Problem: at which thickness of a film with (10-10) faces does the band gap of CdSe (wurtzite) reach 1.73 eV, within 0.03 eV? I answer this with r2SCAN+D4 calculations in VASP 6.6.1. The structures used here had already been relaxed with r2SCAN. Only the following settings can be computed: 3.7, 7.5, 11.2 and 14.9 Å.

The first run, at 14.9 Å, gives 1.44 eV. I began with the setting at the end of the range. The value there is too low, so the remaining candidates all lie on one side, and I continue with 11.2 Å, which gives 1.56 eV. The direction was right, the step too small, so I try 3.7 Å further on, which gives 2.12 eV. I choose 7.5 Å, which lies between 3.7 Å and 11.2 Å, because the target lies between their results. This gives 1.73 eV. This is within the tolerance, so the search ends here after four runs.